### Setting the Fermi velocity of MoN (NiAs type) by means of biaxial strain in the (0001) plane

This section looks for the biaxial strain in the (0001) plane that gives MoN (NiAs type) a Fermi velocity of 7.096 ×10⁵ m/s, within 0.005 ×10⁵ m/s. All runs use PBEsol in VASP 6.6.1. Calculations are available only at -1, -0.5, 0, +0.5 and +1 %.

The first run is at 0 %. It gives 7.081 ×10⁵ m/s. The result is too low. A single run cannot show the direction. The next run is at +1 %, and it gives 6.983 ×10⁵ m/s.

The direction was wrong. The next setting is −1 %, on the opposite side. It yields 7.121 ×10⁵ m/s. The last two runs define a straight line. It meets the target at about −0.64 %. The next run is at −0.5 %, the nearest available setting, and gives 7.105 ×10⁵ m/s. Between −0.5 % and 0 % there is no further setting. Their results enclose the target of 7.096 ×10⁵ m/s. Neither lies within the tolerance. −0.5 % is closest, with 7.105 ×10⁵ m/s. The target would be reached at about −0.31 % on a straight line.